For CsLiZnF4 (P4/mmm), I searched for the pressure that gives a density of 4.3 g/cm³ within 0.1 g/cm³, using r2SCAN in VASP 6.6.1. The setting can only take the values 0, 2, 4, 6 and 8 GPa.

Starting at 0 GPa gives 4.1 g/cm³. The last value is too low, and pressure raises the density. The next setting is therefore 4 GPa, with a result of 4.5 g/cm³. A straight line through the last two runs hits the target at about 2.0 GPa. The nearest available setting is 2 GPa, which gives 4.3 g/cm³. That is close enough to 4.3 g/cm³ to be within the tolerance, so no further runs are needed.